The problem is to find the biaxial strain in the (0001) plane at which the mean nearest-neighbour distance of In6WO12 (R-3) reaches 2.018 Å, within 0.002 Å. Calculations with PBEsol in VASP 6.6.1 are used to answer it. The search is restricted to the settings at which runs can be performed, namely -1.5, -0.75, 0, +0.75 and +1.5 %.

The first run, at 0 %, gives 2.025 Å. As the value found so far is too high and stretching a crystal usually moves its atoms apart, the search continues with -0.75 %. The result at this setting is 2.018 Å. This value is close enough to 2.018 Å, and the search is complete after two runs.